At which biaxial strain in the (0001) plane does Si3Ge (P3m1) reach a strain normal to the plane of 0.8 %, within 0.1 %? We answer this with PET-OMat-S calculations in UPET. The available settings are -2.4, -1.2, +1.2 and +2.4 %, and runs are limited to these.

First, at +1.2 %: -0.4 %. The value so far is too low. Since a crystal that is stretched in a plane usually gets thinner across it, the next run uses -2.4 %, which gives 0.8 %. Since this falls within the tolerance, no further run is needed.